Finding a crystal with the wanted volume per atom among crystals that contain germanium

This page follows a search among 9 crystals that contain germanium for a volume per atom of 19.78 Å³, within 0.70 Å³. Each candidate gets its own PET-OMat-S calculation in UPET. We start from the mean atomic mass, already known for all candidates:

\begin{tabular}{lrr}
\hline
candidate & structure & mean atomic mass (u) \\
\hline
V2Co4SiGe3 & Amm2 & 58.4 \\
ScVGe2 & Pmn2\_1 & 60.3 \\
SrHfRu2Ge2 & Pmn2\_1 & 102.3 \\
Ca4GeN4 & P2\_1/c & 32.1 \\
AlNi4Ge3 & Im-3m & 60.0 \\
Si2GeC & P-4m2 & 35.2 \\
GeSnSb4Te8 & P2/m & 121.4 \\
SiGe3PbC5 & R3m & 51.3 \\
Au2GeTe3 & Imm2 & 141.6 \\
\hline
\end{tabular}

For crystals that contain germanium, earlier results link a higher mean atomic mass to a larger volume per atom in most cases, and we pick candidates accordingly.

Our first calculation, for GeSnSb4Te8, yields 30.83 Å³. Too high, so we pick ScVGe2, with a lower mean atomic mass of 60.3 u, and get 16.86 Å³. Since the value is too low, we try SrHfRu2Ge2, which has a higher mean atomic mass (102.3 u). It gives 19.49 Å³. This crystal matches the target of 19.78 Å³, and the search ends.